**Finding the biaxial strain in the (010) plane that gives SnSiO4 (C2) a chosen minimum direct gap**

The aim was to find the biaxial strain in the (010) plane that brings the minimum direct gap of SnSiO4 (C2) to 4.202 eV, within 0.001 eV. I calculated it with HSE06@PBE in GPAW 26.7.0. The structures used here were relaxed beforehand with PBE. I can only run the calculation at the following settings: -2.4, -1.2, 0, +1.2 and +2.4 %.

My first run was at 0 %, and the result is 4.139 eV.
The value is too low. With a single run the direction is not yet clear, so I tried +1.2 % next, which gives 4.087 eV.
Drawing a straight line through the last two points puts the target at about -1.5 %. At -1.2 %, the closest available setting, the result is 4.202 eV.
That result lies close enough to the target of 4.202 eV, and the search stops after three runs.